I am looking for the share of Co replaced by Cu at which the volume per atom of Co5IrWMo (Amm2) comes to 13.037 Å³ (within 0.060 Å³), using PET-OMat-S in UPET 0.3.1. Runs are possible only at 0, 20, 60, 80 and 100 %, so the answer has to come from these settings.

At 80 % I get 13.191 Å³. The result lies above the target. To find out which way to go, I added a run at 20 %, with a result of 12.384 Å³.

From a straight line through the two most recent points, the target should be near 69 %. Running at 60 %, the closest available setting, gives 12.895 Å³. No setting meets the tolerance. The target of 13.037 Å³ lies between the results for 60 % and 80 %, which are neighbours among the available settings, but neither result is close enough. The closer of the two is 60 %, at 12.895 Å³. A straight line between the two results reaches the target at about 70 %.